The question here is which biaxial strain in the (010) plane gives SnO2 (Pbcn) a strain normal to the plane of 1.03 %, within 0.20 %, and we settled it with PBEsol calculations in VASP. Calculations are available only at -2, -1, +1 and +2 %, so the answer is limited to these settings.

We started at +2 %, which gives −1.83 %. The value so far is too low, and since a crystal that is stretched in a plane usually gets thinner across it, the next run moved to −1 %, which gave 1.03 %. The result falls within the tolerance, so no further runs are needed. In total the search took two runs.